# PtIrGe2 (Pmn2_1): finding the pressure that gives a chosen density

At what pressure does the density of PtIrGe2 (Pmn2_1) reach 14.31 g/cm³, within 0.04 g/cm³? Calculations with r2SCAN in VASP answer this question. Runs are possible at 0, 3, 6, 9 and 12 GPa and at no other setting.

At 0 GPa, the calculation yields 13.88 g/cm³. The value so far is too low. It is known that pressure raises the density. The next setting is therefore 3 GPa, on the side this points to. It gives 14.10 g/cm³. By a linear estimate, the target lies at about 5.9 GPa. The closest setting we can use is 6 GPa, which gives 14.31 g/cm³. The tolerance is satisfied. The search therefore ends.